### Finding the biaxial strain in the (0001) plane at which Y3InN4 (R-3m) reaches a target band gap

To find the biaxial strain in the (0001) plane that gives Y3InN4 (R-3m) a band gap of 0.990 eV (within 0.002 eV), I ran a series of PBE calculations in the unnamed code. The set of settings is fixed at -2.4, -1.2, 0, +1.2 and +2.4 %, and runs outside that set are not possible.

Starting at 0 %, the calculation gives 0.955 eV. The result falls short of the target, but one point gives no direction. A run at -2.4 % gives 0.768 eV. That moved away from the target, so I went to the other side, to +2.4 %, which gives 0.990 eV. This result is close enough to 0.990 eV, and the search ends after three runs.